## Screening of crystals that contain lanthanum for volume per atom

The aim is to find, among 10 crystals that contain lanthanum, one with a volume per atom of 14.44 Å³ to within 0.30 Å³. Candidates are calculated one after another using SevenNet-l3i5 in SevenNet.

The mean atomic mass is already known for every candidate and is listed below.

| candidate | mean atomic mass (u) |
|---|---|
| NaLaHfTiO6 (F-43m) | 48.4 |
| Sr2LaTaO6 (Pmm2) | 59.1 |
| SrLaSn2O6 (R32) | 56.0 |
| LaAuO3 (cubic perovskite) | 76.8 |
| LaAgO2 (P6_3/mmc) | 69.7 |
| LaPd5 (P6/mmm) | 111.8 |
| LaYSc2O6 (P4/mmm) | 41.4 |
| BaLaRu2O6 (Fm-3m) | 57.4 |
| La2Se2O (Pnma) | 90.4 |
| LaLuAl2O6 (P-3m1) | 46.4 |

Among crystals that contain lanthanum, a higher mean atomic mass has mostly gone with a larger volume per atom in earlier results. The choice of candidate follows this. Calculation begins with LaPd5, which gives 18.93 Å³. The value is above the target. Moving to a lower mean atomic mass, the search turns to La2Se2O (90.4 u), which gives 25.64 Å³. Against expectation from the mean atomic mass, the value for La2Se2O lies further from the target. Other factors evidently play a part, and the search continues. Since the result exceeds the target, the next candidate is LaYSc2O6, with a lower mean atomic mass of 41.4 u. Its result is 13.26 Å³. Joining the last two results by a straight line gives a mean atomic mass of roughly 46.1 u for the target. With a mean atomic mass of 46.4 u, LaLuAl2O6 is the closest of those left, and its result is 12.51 Å³. The rule of thumb fails for LaLuAl2O6, whose result moved away from the target, indicating that the mean atomic mass does not account for everything. More candidates follow. Because the last result is too low, SrLaSn2O6 is chosen next for its higher mean atomic mass, 56.0 u. It yields 14.52 Å³. This crystal is therefore the one sought, and the search ends.